Goal: find one of 12 crystals of four elements with an elastic constant C12 of 78.0 GPa, within 4.0 GPa. Candidates are calculated one by one with PBE in the unnamed code. The following table gives the known formation energy of the candidates. All values are from earlier calculations.

```
candidate    structure  formation energy (eV/atom)
GaPb2SbO6       P4/mmm                       −1.30
Mg2ZrSiO6           R3                       −2.84
Mg4SiSn3As8       P3m1                       −0.23
CsAu3PCl          P3m1                       −0.42
La2FeBiO6          R-3                       −2.22
LaMgBiSb        P4/nmm                       −0.71
Na4MgTe2Br2     I4/mmm                       −1.10
ScGaAu2O4        P-3m1                       −1.65
TiAu2MoO6       P4/mmm                       −1.25
GaBSbAs           P3m1                        0.22
AlIn2AsP2         P3m1                       −0.33
Ti2Mo2CN         I-4m2                       −0.60
```

The choice follows a trend seen in earlier results for crystals of four elements. When the formation energy is higher, the elastic constant C12 is mostly lower. The first candidate is AlIn2AsP2. Its elastic constant C12 comes out as 39.4 GPa. The result is below the target. Next is Na4MgTe2Br2, whose formation energy is lower, at −1.10 eV/atom. It gives 20.9 GPa. Na4MgTe2Br2 goes the wrong way. The formation energy alone does not decide the result. We continue. To bring the value up, I pick La2FeBiO6, with a lower formation energy (−2.22 eV/atom), and get 100.0 GPa. Linear estimate: a formation energy of about −1.91 eV/atom. Nearest remaining candidate: ScGaAu2O4 (−1.65 eV/atom). Result: 79.4 GPa. This is the crystal the search looked for.